Target: a formation energy of -0.79 eV/atom, within 0.08 eV/atom, among 13 crystals that contain rhodium. Candidates are calculated one at a time with PBE+U in VASP 6.6.1. The table below lists the volume per atom of every candidate, taken from earlier calculations.

```
candidate             volume per atom (Å³)
GdNi8Rh2Si2 (P4/nmm)                 12.84
Sm2MnRhO6 (P2_1/c)                   12.09
NaVRhO4 (Pnma)                       10.69
Ba2VRhO6 (Fm-3m)                     12.78
Eu4Ga16Rh3 (P4/mmm)                  19.58
Co2RhSbO6 (R3)                       11.06
RbFeRhF6 (Imma)                      16.37
EuRh6Pb6 (Cmcm)                      20.56
Eu3Rh3Sb4 (I-43d)                    25.10
Gd2HfRh5B2 (P4/mbm)                  15.39
EuRh2Si (P6_3/mmc)                   17.75
CoRhPb3O6 (C2/c)                     14.92
VCoRhO4 (Imma)                       11.20
```

Earlier results for crystals that contain rhodium show that those with a larger volume per atom mostly have a higher formation energy. This guides the choice of candidates. The first candidate is Ba2VRhO6, with a formation energy of -2.47 eV/atom. The value is too low. EuRh6Pb6, with a larger volume per atom of 20.56 Å³, comes next and gives -0.14 eV/atom. The last two results, joined by a straight line, place the target near a volume per atom of 18.39 Å³. EuRh2Si, with 17.75 Å³, is closest of those left. Result: -0.76 eV/atom. With a target of -0.79 eV/atom, this crystal meets the criterion, and no further crystals are needed.